The aim is to find the biaxial strain in the (0001) plane that gives AlNi (R-3m) a volume per atom of 13.091 Å³, within 0.040 Å³. This is worked out with a series of calculations using PBEsol in CP2K 2026.2. Runs are possible at 0, +1.5, +3 and +4.5 %, and at no other settings.

A first calculation at 0 % yields 12.275 Å³. With the current value too low, we can use a simple physical fact. Stretching a crystal usually gives it more volume. Following this, the search moves to +3 % and obtains 12.816 Å³. The linear estimate from the last two runs is about +4.5 %. The nearest setting to that is +4.5 %, and the run there gives 13.083 Å³. This meets the target of 13.091 Å³ within the tolerance, so no further runs are needed. In all, the search took three runs.

Here is the full list of runs, set out in the order in which they were made.

<table>
<tr><th>strain (%)</th><th>volume per atom (Å³)</th></tr>
<tr><td>0</td><td>12.275</td></tr>
<tr><td>3</td><td>12.816</td></tr>
<tr><td>4.5</td><td>13.083</td></tr>
</table>